The aim is to find, among 15 crystals that contain indium, one whose Debye temperature is 275 K within 9 K. Candidates are done one at a time, with PET-MAD-S 1.6 in UPET.

The volume per atom of each candidate is known from earlier calculations. The table lists it.

```
candidate         structure  volume per atom (Å³)
Al5In2Sb3AsP3            Cm                  25.7
GaIn3Tl4C6               Pm                  17.8
Y3Al2InN6              P3m1                  15.1
In2TeS                 R-3m                  26.3
LaIn2Sn              P4/mmm                  26.7
Sc3GaIn2N6               Cm                  14.1
Ga2InSb3As2P4            P1                  24.8
AlInSbP                  Cm                  27.2
Al2InAs3               P3m1                  24.7
Al2In3Sb2P3              Cm                  26.8
InAg7                 Fm-3m                  18.0
AlGaIn2N4                Pm                  13.2
GaIn3As2N2             Pmm2                  20.0
In2CuBiSe2            I-4m2                  28.7
YInPd          half-Heusler                  24.5
```

Among crystals that contain indium, those with a larger volume per atom mostly have a lower Debye temperature. Earlier results show this. The search uses it.

1. The search starts with Al2InAs3. The result is 315 K.
2. This is above the target. A candidate with a larger volume per atom is needed, and Al2In3Sb2P3 (26.8 Å³) is chosen. It gives 284 K.

This is the crystal sought. The search took two runs.